**Search among crystals that contain zinc for a given density**

Target density: 3.634 g/cm³, within 0.100 g/cm³. Candidates: 9 crystals that contain zinc. Calculated one by one, PBEsol, VASP 6.6.1. Candidates and their mean atomic mass, known in advance:

```
candidate          structure  mean atomic mass (u)
K4Mg3ZnF12               P-1                    26
ZnO                 P6_3/mmc                    41
K2ZnI4                P4/mmm                    93
ZnAg               CsCl type                    87
ZnCd2Te3                P3m1                   112
LaZn2                   Imma                    90
ZnTlBr3     cubic perovskite                   102
ZnO                   P6_3mc                    41
K2MgZnF6                  P1                    28
```

Earlier results on crystals that contain zinc: mean atomic mass and density mostly rise together. A higher mean atomic mass usually means a higher density. This guides which candidate to try.

1. Began with ZnCd2Te3, which gives 5.801 g/cm³.
2. Too high. Next comes LaZn2, whose mean atomic mass is lower at 90 u. Its result is 7.038 g/cm³.
3. Result for LaZn2 went the wrong way. Mean atomic mass alone does not decide it. Continuing. Over target, so lower mean atomic mass next. Candidate K2MgZnF6, mean atomic mass 28 u. Result: 3.600 g/cm³.

This crystal is the one we wanted. Search done after three runs.